We look for the pressure at which GaAs (zinc blende) has a minimum direct gap of 0.673 eV, within 0.040 eV. The runs use PBE in FLEUR MaX-R8.1. The structures used here are those relaxed with PBEsol. Admissible settings: 0, 2, 4, 6 and 8 GPa. No intermediate values can be computed.

A first calculation at 4 GPa returns 0.879 eV. Too high, direction unknown. Second run at 0 GPa: 0.481 eV. The linear estimate from the last two runs is about 1.9 GPa. The next run is at the nearest setting, 2 GPa, and gives 0.693 eV. The deviation from the target 0.673 eV is within the tolerance. The search ends here.